Effective hole mass of crystals of space group P3m1: search for a target value

Among 12 crystals of space group P3m1, one with an effective hole mass of 0.24 mₑ (tolerance 0.03 mₑ) is sought. Each candidate is calculated in turn at the WC level in SIESTA.

Values of minimum direct gap for each candidate, from earlier calculations, are listed below.

| candidate | minimum direct gap (eV) |
|---|---|
| Zn8Se3S5 | 1.6 |
| NaLiS2 | 1.1 |
| Cd3HgSeS3 | 0.5 |
| ScGaO3 | 2.5 |
| ZnPbSeS | 0.9 |
| Al2Ga3InP6 | 0.9 |
| MgZnCdSe3 | 1.1 |
| CaMg2BiP | 0.6 |
| MgZnCdS3 | 1.8 |
| Zn3CdSeS3 | 0.8 |
| MgZn2CdS4 | 1.7 |
| Mg3Cd3Se5S | 1.3 |

The selection uses a trend from earlier results for crystals of space group P3m1: where the minimum direct gap is larger, the effective hole mass is mostly larger. The first candidate is ZnPbSeS. Its effective hole mass comes out as 0.72 mₑ. Too high. Moving to a smaller minimum direct gap, the next run is Cd3HgSeS3 (minimum direct gap 0.5 eV), with a result of 0.18 mₑ. The linear estimate is a minimum direct gap of about 0.5 eV. Among the candidates not yet calculated, CaMg2BiP is closest with 0.6 eV. It gives 0.20 mₑ. Below target. Next is Zn3CdSeS3, with a larger minimum direct gap (0.8 eV). Result: 0.38 mₑ. Search status: closed, no match. Expected minimum direct gap of the wanted crystal: 0.6 eV to 0.8 eV, as inferred from the completed runs and the search rule. Untried candidates in this interval: none. Closest result: CaMg2BiP, with 0.20 mₑ.